Finding the share of O replaced by N that gives MgV2O6 (C2/m) a wanted gap between filled and empty levels

At which share of O replaced by N does the gap between filled and empty levels of MgV2O6 (C2/m) reach 1.193 eV, within 0.050 eV? We answer this with PBEsol calculations in CP2K. Keep in mind that runs can be done at 0, 5.56, 8.33 and 16.67 % and nowhere in between.

At 8.33 %, the first result is 1.026 eV. The value is too low. With only one run we cannot yet tell which direction raises it, so a second run follows at 5.56 %: 1.159 eV. This is within the tolerance, so the search stops here.